The aim is to find the uniaxial strain along z at which the volume per atom of TaC (rock salt) reaches 11.40 Å³, within 0.05 Å³. Calculations with r2SCAN in the unnamed code answer this. Calculations could be carried out at -5.92, 0, +0.7 and +2.41 % and at no other settings.

Run one is at +0.7 %, with a result of 11.18 Å³.

The result so far is too low. It is known that stretching a crystal usually gives it more volume. The next run therefore uses +2.41 %. It gives 11.37 Å³.

This value meets the target of 11.40 Å³ within the tolerance. The search is complete.